The aim is to find the strain along the line at right angles to a shortest lattice vector under uniaxial stress at which the minimum direct gap of MoSeS (single layer) reaches 1.81 eV, within 0.01 eV. This is determined by calculations with LDA in PySCF 2.15.1. Only the settings -0.8, 0, +0.8 and +1.6 % can be used for the runs.

At 0 %, the first calculation yielded 1.77 eV. As the result lies below the target and the trend is not yet known, a second point was calculated at -0.8 %, with the result 1.81 eV. This lies within the tolerance, and the search was completed.